# Screening crystals of three elements for a specified refractive index at 589 nm

Using rev-vdW-DF2 in VASP 6.6.1, we calculate the refractive index at 589 nm of 9 crystals of three elements one after the other until one reaches 1.720 within 0.080. Earlier calculations give the minimum direct gap of each candidate, as the following table lists.

```json
[
  {"candidate": "Bi2TeSe2", "structure": "R-3m", "minimum direct gap (eV)": 0.52},
  {"candidate": "B2PN", "structure": "Amm2", "minimum direct gap (eV)": 0.94},
  {"candidate": "ScNbF8", "structure": "Amm2", "minimum direct gap (eV)": 4.10},
  {"candidate": "SiPb5O8", "structure": "P-1", "minimum direct gap (eV)": 2.09},
  {"candidate": "PdGeO3", "structure": "C2/m", "minimum direct gap (eV)": 0.85},
  {"candidate": "Ge3SnO6", "structure": "R3", "minimum direct gap (eV)": 3.18},
  {"candidate": "Zr2PtS6", "structure": "P-31m", "minimum direct gap (eV)": 1.25},
  {"candidate": "PdGeS3", "structure": "C2/m", "minimum direct gap (eV)": 1.30},
  {"candidate": "NbInF8", "structure": "Amm2", "minimum direct gap (eV)": 3.91}
]
```

The choice of the next candidate follows a trend seen in earlier results for crystals of three elements: a larger minimum direct gap mostly comes with a lower refractive index at 589 nm. For SiPb5O8, our first candidate, the calculation yields 3.224. The value lies above the target. We therefore choose ScNbF8, with a larger minimum direct gap of 4.10 eV, and obtain 1.798. This crystal matches the target 1.720 and ends the search after two runs.